There are 13 films that contain niobium to choose from. We want one with a work function of 3.72 eV, give or take 0.05 eV. We calculate one candidate at a time with PBEsol in Quantum ESPRESSO 7.5.

We already have the mean nearest-neighbour distance for each candidate from earlier calculations. Here they are.

```
candidate           crystal structure                    film  mean nearest-neighbour distance (Å)
NbCu(10-10)                 NiAs type                   6.9 Å                                2.359
NbVCO(11-20)                      R3m                   6.1 Å                                1.982
Nb2PC(11-20)                 P6_3/mmc                   6.5 Å                                2.219
Nb3CN2(001)                      Immm                   9.4 Å                                2.123
TiNbCN(110)                    P4/mmm                   8.7 Å                                2.075
TiNb3Al2Ru6(10-10)              P-3m1                   3.8 Å                                2.462
Ta5NbN6(10-10)                  P-62m                   9.0 Å                                2.027
Nb3B2(100)                     P4/mbm                  12.3 Å                                2.167
Zr2Ti2NbN5(010)                  Immm                   4.4 Å                                2.132
Nb2RhIr(110)                        –  8 Å, Ir at the surface                                2.730
NbAl3(100)                     I4/mmm                   7.6 Å                                2.683
TiNbAlC(10-10)                  P-3m1                  10.6 Å                                2.269
Nb2CN(10-10)                    P-3m1                  10.4 Å                                2.155
```

For films that contain niobium, earlier results show that the mean nearest-neighbour distance and the work function mostly rise together. So a larger mean nearest-neighbour distance points to a larger work function. I chose candidates with this in mind.

1. For TiNbAlC(10-10), the first candidate, we get 3.90 eV.
2. The value is too high, so the next crystal needs a smaller mean nearest-neighbour distance. We try Nb2PC(11-20) (2.219 Å) and get 4.14 eV.
3. With Nb2PC(11-20), we got further from the target. This does not fit the rule of thumb. The mean nearest-neighbour distance is only part of the story. The search continues. Since the result is too high, we look for a smaller mean nearest-neighbour distance. Ta5NbN6(10-10) has 2.027 Å. Its result is 4.70 eV.
4. For Ta5NbN6(10-10), the result went the wrong way. The rule of thumb does not hold here. The mean nearest-neighbour distance alone does not decide the result. The search goes on. Since the result is too high, we look for a smaller mean nearest-neighbour distance. NbVCO(11-20) has 1.982 Å. Its result is 3.71 eV.

It meets the target within the tolerance. The search needed four runs to find this crystal.